## Crystals that contain aluminium selected by bulk modulus

This section identifies which of 8 crystals that contain aluminium has a bulk modulus of 47 GPa, within 2 GPa. The bulk modulus is calculated for one candidate at a time with PBE+D3 in CP2K.

Each candidate's formation energy has been determined in earlier calculations. The values are as follows.

\begin{tabular}{lrr}
\hline
candidate & structure & formation energy (eV/atom) \\
\hline
GaAlP2 & P4/mmm & -0.23 \\
AlGa2As2P & I-4m2 & -0.44 \\
AlAs & zinc blende & -0.48 \\
AlInBiAs & Pmm2 & -0.10 \\
Al5GaAsPN4 & P3 & -0.80 \\
Al3InSb2As2 & Pmm2 & -0.26 \\
Al3Sb2As & I-4m2 & -0.26 \\
Al4SbAsP2 & Pmm2 & -0.46 \\
\hline
\end{tabular}

For crystals that contain aluminium, previous results show a lower bulk modulus in most cases where the formation energy is higher. This relation directs the search.

The first candidate is AlGa2As2P, with a bulk modulus of 71 GPa. The value lies above the target. The search therefore moves to GaAlP2, with a higher formation energy of −0.23 eV/atom, and obtains 98 GPa. With GaAlP2, the result moves away from the target, which shows that the formation energy is not all that counts. The search is continued. Since the result is too high, AlInBiAs is chosen next for its higher formation energy (−0.10 eV/atom). Its calculation yields 47 GPa. This crystal thus meets the target of 47 GPa within the tolerance and ends the search after three runs.